The question addressed is which share of P replaced by Sb gives AlGa7As5P3 (Pm) a lattice parameter b of 3.95 Å to within 0.01 Å. The answer comes from a series of PET-MAD-S 1.6 calculations in UPET. Calculations are limited to a fixed set of settings, namely 0, 33.3, 66.7 and 100 %.

At 33.3 %, the starting point, the result is 4.01 Å.

Because the result is too high and one run cannot tell which way to go, 0 % is tried as a second setting, giving 3.95 Å.

The value is close enough to the target, and the workflow ends the search at this point.